We now ask at which biaxial strain in the (0001) plane the mean nearest-neighbour distance of MgZnNF (P-6m2) reaches 1.9804 Å, to within 0.0040 Å, and we answer this with calculations using PBEsol in SIESTA 5.4.2. The only settings at which we can run the calculation are -3, -2, -1 and 0 %.

We begin at 0 %, where the calculation yields 2.0324 Å. We know that stretching a crystal usually moves its atoms apart. With the current value too high, this points us toward -1 %, and the run there gives 2.0122 Å. A straight line through the last two runs reaches the target at about -2.6 %. The nearest available setting is -3 %, which gives 1.9716 Å. Because the target sits between the results at -3 % and -1 %, we next try -2 %, between those settings, and find 1.9919 Å. The search ends without a setting that hits the target. The results for the neighbouring settings -3 % and -2 % bracket 1.9804 Å, but neither lies within the tolerance. Interpolating linearly between them, the target would be reached at about -2.6 %, while the closest actual result is that of -3 %, 1.9716 Å.